The aim is to identify, among 8 crystals that contain iridium, a crystal whose degree of spin polarisation near the Fermi level is 35.27 % within 2.00 %. Candidates are calculated sequentially with r2SCAN, using VASP. Structural relaxation preceded the calculations and was carried out with PBE. For each candidate, the mean atomic mass is known in advance. The values are as follows.

```
candidate         mean atomic mass (u)
CaIrO3 (Cmcm)                    56.06
Co2AgIr (P3m1)                  104.49
Co2Ir (I4/mmm)                  103.36
Co3Ir2 (Immm)                   112.25
Fe2NiIr (P4/mmm)                 90.65
CoIrRu (Imm2)                   117.41
NiIrRu (P3m1)                   117.33
CuAgPtIr (P3m1)                 139.68
```

Among crystals that contain iridium, a higher mean atomic mass has in earlier results mostly gone with a lower degree of spin polarisation near the Fermi level, and the choice is made accordingly.

NiIrRu is calculated first. Its degree of spin polarisation near the Fermi level is 19.59 %. With the value too low, the next choice is Co2Ir, whose mean atomic mass of 103.36 u is lower. The calculation gives 46.72 %. A linear estimate from the last two results puts the target near a mean atomic mass of 109.26 u. The nearest remaining candidate is Co3Ir2 (112.25 u), which yields 34.84 %. The result agrees with the target of 35.27 % within the tolerance, and this crystal is therefore the one that was sought.